Among 11 crystals that contain aluminium, a crystal is sought whose effective electron mass is 0.095 mₑ, to within 0.020 mₑ. For this purpose the effective electron mass is calculated candidate by candidate with PBEsol using FLEUR. From earlier calculations, the band gap is known for each of the candidates. The table below gives these values.

\begin{tabular}{lrr}
\hline
candidate & structure & band gap (eV) \\
\hline
Al6SbAs3P2 & P31m & 1.57 \\
AlSb & zinc blende & 1.15 \\
YSc4AlIn2N8 & Pm & 0.84 \\
AlGaO3 & R3c & 3.90 \\
YAlO3 & Imma & 4.35 \\
Al4Sb3P & P-43m & 0.80 \\
AlGa2Sb3 & Imm2 & 0.44 \\
YAlN2 & P4/mmm & 0.50 \\
Al5GaN6 & R3 & 3.68 \\
ScAl2In3N6 & P31m & 1.32 \\
Li3Al2GaO6 & C2/m & 5.16 \\
\hline
\end{tabular}

In earlier results for crystals that contain aluminium, the effective electron mass mostly rises with the band gap, a larger band gap going with a larger effective electron mass. This trend guides the selection.

The first candidate is YAlO3, for which an effective electron mass of 0.782 mₑ is obtained. To lower the result, a crystal with a smaller band gap is required, and AlGa2Sb3, with 0.44 eV, is selected. It gives 0.028 mₑ. If the last two results are joined by a straight line, the target corresponds to a band gap of about 0.79 eV. Among the remaining crystals, Al4Sb3P, at 0.80 eV, lies nearest. It yields 0.204 mₑ. From a straight line through the two most recent results, a band gap of about 0.58 eV is expected to meet the target. The next candidate is YAlN2, whose band gap of 0.50 eV comes closest, and the result is 0.098 mₑ. The target of 0.095 mₑ is met within the tolerance, and the search among the crystals ends here.